For ZnHgSeS (R3m), the biaxial strain in the (0001) plane required for a volume per atom of 23.65 Å³ within 0.03 Å³ is located by successive PBEsol runs in VASP. Calculations are available only at the following settings: -1, -0.5, 0, +0.5 and +1 %.

The search starts at +1 %, giving 24.16 Å³. The result so far is too high. Given that stretching a crystal usually gives it more volume, +0.5 % is chosen next and yields 24.02 Å³. From a straight line through the last two runs, the target lies at about -0.82 %. The run at -1 %, the closest available setting, gives 23.59 Å³. The results at -1 % and +0.5 % bracket the target. A run at 0 %, between them, yields 23.88 Å³. The target lies between the results at -1 % and 0 %. The intermediate setting -0.5 % gives 23.73 Å³. No setting meets the tolerance. The target of 23.65 Å³ lies between the results for -1 % and -0.5 %, which are neighbouring settings, but neither result is close enough. The closest is -1 %, at 23.59 Å³. Linear interpolation between the two places the target at about -0.79 %.